# Crystals that contain oxygen screened for a given band gap

This search went through 12 crystals that contain oxygen to find one with a band gap of 5.54 eV, within 0.10 eV, with the band gap obtained for each candidate in turn from WC calculations in GPAW. Before these calculations, the structures were relaxed with PBEsol.

Before the search, the mean atomic mass of every candidate was already known. The values are listed here.

<table>
<tr><th>candidate</th><th>mean atomic mass (u)</th></tr>
<tr><td>ScSbO4 (I4_1/amd)</td><td>38.5</td></tr>
<tr><td>Pb2SeSO6 (Pm)</td><td>62.1</td></tr>
<tr><td>HfSi3O8 (R3m)</td><td>32.6</td></tr>
<tr><td>CsO (Immm)</td><td>74.5</td></tr>
<tr><td>LiGaO2 (Pna2_1)</td><td>27.2</td></tr>
<tr><td>WO3 (P2_1/c)</td><td>58.0</td></tr>
<tr><td>LiGaO2 (R-3m)</td><td>27.2</td></tr>
<tr><td>YAlO3 (R-3c)</td><td>32.8</td></tr>
<tr><td>SiO2 (Pnma)</td><td>20.0</td></tr>
<tr><td>SnO2 (P3_221)</td><td>50.2</td></tr>
<tr><td>AlGaIn2O6 (Cm)</td><td>42.2</td></tr>
<tr><td>AlGaIn2O6 (R3)</td><td>42.2</td></tr>
</table>

For crystals that contain oxygen, earlier results had shown that the mean atomic mass and the band gap mostly moved in opposite directions, with a higher mean atomic mass giving a smaller band gap. We relied on this when choosing.

The calculation for the first candidate, LiGaO2 (R-3m), gave 4.00 eV.

The result was below the target, and we moved to a lower mean atomic mass with SiO2 (20.0 u), which gave 5.52 eV.

That result matched 5.54 eV within the tolerance, so the search stopped after two runs.